SrF2 (fluorite): the biaxial strain in the (110) plane that gives a band gap of 6.86 eV within 0.01 eV is sought. Each run uses PBEsol in VASP. Only -0.5, 0, +0.5 and +1 % are open for calculation.

At 0 % the result is 6.84 eV.

The value falls short of the target. A probe at +0.5 % returns 6.80 eV.

Direction reversed. Run at -0.5 % returns 6.86 eV.

The target is met within tolerance after three runs. No further runs.

The table gives all runs described here, in chronological order.

```
strain (%)  band gap (eV)
0                    6.84
0.5                  6.80
-0.5                 6.86
```